The density of crystals of four elements: looking for a match

Among 12 crystals of four elements, we are looking for one whose density is 6.2 g/cm³, to within 0.2 g/cm³. Each candidate is calculated in turn with PET-MAD-S 1.6 in UPET.

We already know the mean atomic mass of all candidates, as the following table shows.

```
candidate	structure	mean atomic mass (u)
Ba2ZrTiO6	P4/mmm	51.0
KNa2InF6	Fm-3m	31.4
GeSb2Te2Se2	R3m	104.2
Sc2Al3InN6	Amm2	30.8
MgZnSeS	P3m1	50.2
AlIn3AsP3	Pmmm	67.4
In4SbAs2P	R3m	95.2
TiNbV2Si4	Pmmm	44.4
Cd2SnPb2Te5	R3m	139.6
Ti3Ta2CN4	Cm	57.4
ZrNb4C2N3	R-3m	52.9
CaMg2Sn2S5	I4/mmm	48.6
```

When choosing among crystals of four elements, it helps that a higher mean atomic mass has mostly gone with a higher density in earlier results for such crystals. We let this guide the search. First up is AlIn3AsP3. Its density is 5.5 g/cm³. The value lies below the target, so we turn to In4SbAs2P, whose mean atomic mass of 95.2 u is higher. It comes out at 5.4 g/cm³. The result for In4SbAs2P moved away from the target, against the rule of thumb, so mean atomic mass is not all that matters. The search goes on. We are too low, which points to a crystal with a higher mean atomic mass. With 104.2 u, GeSb2Te2Se2 fits, and it gives 6.3 g/cm³. That makes this crystal the one we wanted, and the search is done.